### Selecting from crystals that contain palladium on the basis of formation energy

One at a time, 12 crystals that contain palladium are calculated with PBE in VASP until one shows a formation energy of −0.47 eV/atom, within 0.03 eV/atom.

The table below summarises the volume per atom of the candidates, known from earlier calculations.

| candidate | structure | volume per atom (Å³) |
|---|---|---|
| MnNiPdGe | F-43m | 13.75 |
| NiPd2Bi | Pmma | 16.71 |
| CoNiPd2 | P4/mmm | 13.28 |
| TiPdGe | P4/nmm | 16.25 |
| Ca4NiPd4As5 | Cmcm | 20.38 |
| Zr3Ni2PdSi3 | P3m1 | 17.66 |
| SrPd2As2 | I4/mmm | 20.42 |
| MnCoCu3Pd3 | Pmm2 | 13.57 |
| YPd2Sb2 | P4/nmm | 22.51 |
| NiPdTe4 | C2/m | 24.28 |
| Ni7PdSiGe7 | Pm | 13.92 |
| Mn6PdIr | P-6m2 | 11.78 |

Among crystals that contain palladium, a larger volume per atom has mostly gone with a lower formation energy in earlier results, and this guides the search.

1. Calculated first, Ca4NiPd4As5 gives −0.86 eV/atom.
2. Since the result is too low, the next candidate has a smaller volume per atom. This is TiPdGe, at 16.25 Å³, and it gives −0.43 eV/atom.
3. On a straight line through the two latest results, the target lies near a volume per atom of 16.63 Å³. Among the remaining candidates, NiPd2Bi (16.71 Å³) is closest and yields −0.07 eV/atom.
4. Contrary to the rule of thumb, NiPd2Bi moved the result away from the target. The volume per atom therefore does not decide everything, and the search continues. Since the result is too high, the next candidate has a larger volume per atom. This is Zr3Ni2PdSi3, at 17.66 Å³, and it gives −0.46 eV/atom.

Since this is within the tolerance of the target value, this crystal is the one that was looked for, found after four runs.